# A search among tin-doped crystals for a given substitution energy

The search looks among 10 tin-doped crystals for one with a substitution energy of 6.110 eV ± 0.200 eV. Candidates are calculated one by one with PBEsol in VASP 6.6.1.

Earlier calculations give the distance to the site's neighbours of each candidate, listed below.

| candidate | crystal structure | defect | mean distance to neighbours (Å) |
|---|---|---|---|
| Zr3CN2 | P-3m1 | Sn-doped, cell of 24 atoms | 2.34 |
| AlGa2AsN2 | P3m1 | Sn-doped, cell of 24 atoms | 2.24 |
| RuAs2 | Pnnm | Sn-doped, cell of 24 atoms | 2.61 |
| TiNbCo4 | F-43m | Sn-doped, cell of 24 atoms | 2.80 |
| GaIn2Sb2As | Pmn2_1 | Sn-doped, cell of 24 atoms | 2.73 |
| In2BiSb | – | Sn-doped, sheet, cell of 24 atoms | 3.13 |
| Ti3CN2 | P-3m1 | Sn-doped, cell of 24 atoms | 2.19 |
| LaFeSb2O6 | R3 | Sn-doped, cell of 30 atoms | 2.43 |
| GaIn3P4 | Amm2 | Sn-doped, −0.75% biaxial strain in the (001) plane, cell of 32 atoms | 2.60 |
| BPO4 | I-4 | Sn-doped, cell of 30 atoms | 1.94 |

The search draws on a trend seen earlier for tin-doped crystals: a larger distance to the site's neighbours mostly comes with a lower substitution energy.

For Sn-doped In2BiSb, the first candidate, the substitution energy comes out at 0.319 eV.

Since the value is below the target, the next candidate has a smaller distance to the site's neighbours: Sn-doped Zr3CN2 at 2.34 Å, giving 5.800 eV.

Linear estimate from the last two results: a distance to the site's neighbours of about 2.30 Å. Nearest remaining candidate: Sn-doped AlGa2AsN2 (2.24 Å). Result: 3.125 eV.

The result for Sn-doped AlGa2AsN2 moved away from the target, against the rule of thumb, so the distance to the site's neighbours is not all that counts. The search continues. Since the value is below the target, the next candidate has a smaller distance to the site's neighbours: Sn-doped BPO4 at 1.94 Å, giving 6.141 eV.

The search therefore ends: this is the crystal sought.